### Search over strain along [010] under uniaxial stress for a set volume per atom in WAs2 (C2/m)

At what strain along [010] under uniaxial stress does the volume per atom of WAs2 (C2/m) reach 17.283 Å³, within 0.010 Å³? Calculations with r2SCAN in the unnamed code answer this. Only 0, +1, +2 and +3 % can be used as settings.

The first run, at +2 %, gives 17.197 Å³. The last result was too low. The choice of the next setting follows from the fact that stretching a crystal usually gives it more volume. That setting is +3 %. It yields 17.282 Å³. The result meets the target within the tolerance. No further runs are needed.